**Screening crystals of two elements for a crystal with a given maximum zone-centre phonon frequency without LO shift**

Suppose we need a crystal with a maximum zone-centre phonon frequency without LO shift of 292.0 cm⁻¹, within 8.0 cm⁻¹, from a set of 12 crystals of two elements. Calculations with PBE+D3(BJ) in Quantum ESPRESSO 7.5 are done for one candidate after another.

Earlier calculations provide the mean nearest-neighbour distance of each candidate, and we list these values here.

| candidate | mean nearest-neighbour distance (Å) |
|---|---|
| CaSe (rock salt) | 2.9344 |
| In2S3 (P-3m1) | 2.5799 |
| InSe (P6_3/mmc) | 2.6583 |
| SbAs3 (Pm) | 2.5877 |
| SbI3 (R-3) | 3.0191 |
| CdF2 (fluorite) | 2.3611 |
| SnS2 (P6_3mc) | 2.5837 |
| CdCl2 (P6_3mc) | 2.6523 |
| SnS2 (P4_2/nmc) | 2.4310 |
| SnS2 (I-42d) | 2.4241 |
| CsI (rock salt) | 3.8497 |
| Li2O (antifluorite) | 1.9596 |

Earlier results for crystals of two elements show that those with a larger mean nearest-neighbour distance mostly have a lower maximum zone-centre phonon frequency without LO shift. This guides the choice of the next candidate. The first candidate is Li2O, and its maximum zone-centre phonon frequency without LO shift comes out as 559.4 cm⁻¹. Being above the target, this points to a larger mean nearest-neighbour distance, so we try CaSe at 2.9344 Å. It yields 187.0 cm⁻¹. From a linear estimate based on the last two candidates, a mean nearest-neighbour distance of about 2.6596 Å should meet the target. The nearest remaining crystal is InSe, with 2.6583 Å, and its result is 224.4 cm⁻¹. A straight line through the last two results puts the target at a mean nearest-neighbour distance of about 2.1593 Å. Of the remaining candidates, CdF2 comes nearest with 2.3611 Å, and it gives 295.7 cm⁻¹. This crystal is the one we were looking for, found after four runs.